**Finding the biaxial strain in the (001) plane that gives InAgAsCl (I2_12_12_1) a chosen volume per atom**

To find the biaxial strain in the (001) plane at which InAgAsCl (I2_12_12_1) has a volume per atom of 30.0 Å³ within 0.1 Å³, runs at several settings are calculated with PBE in Quantum ESPRESSO. Calculations are available only at -2, -1, 0, +1 and +2 %.

The first run, at 0 %, gives 29.8 Å³. So far the value is too low. It is known that stretching a crystal usually gives it more volume, and this points to +1 % as the next setting. The calculation there gives 30.1 Å³.

The result is within the tolerance, and with that the search is complete after two runs. To hit exactly 30.0 Å³, interpolation between the runs suggests a setting of about +0.67 %.